**Screening crystals of four elements for a target effective hole mass**

Among 10 crystals of four elements, a crystal with an effective hole mass of 0.39 mₑ, within 0.06 mₑ, is sought. The candidates are calculated individually with r2SCAN+D3(BJ) in the unnamed plane-wave code. The crystal structures had been relaxed beforehand with r2SCAN. The table below lists the minimum direct gap of each candidate, taken from previous calculations.

```
candidate    structure  minimum direct gap (eV)
La3Si2N3O4       I-4m2                    2.174
YAl2InO6            Cm                    3.452
AlIn3AsP3           Cm                    1.388
La3Ge2N3O4       I-4m2                    1.497
Zn2BeSe2S         P3m1                    2.534
Ga2In4As3P3         Cm                    0.634
KScZr2O6          Amm2                    4.227
Sc2NbSbO8           Cm                    4.161
Sc3AlGa2N6          Cm                    2.630
Zn2Cd3Se2S3        R3m                    1.213
```

For crystals of four elements, previous results indicate that the effective hole mass is mostly larger where the minimum direct gap is larger. The choice of candidates is guided accordingly.

The first candidate is YAl2InO6, with an effective hole mass of 1.74 mₑ. The value lies above the target. Moving to a smaller minimum direct gap, the next choice is Zn2BeSe2S (minimum direct gap: 2.534 eV), with the result 0.36 mₑ. This is the crystal that was sought, and the search ends here.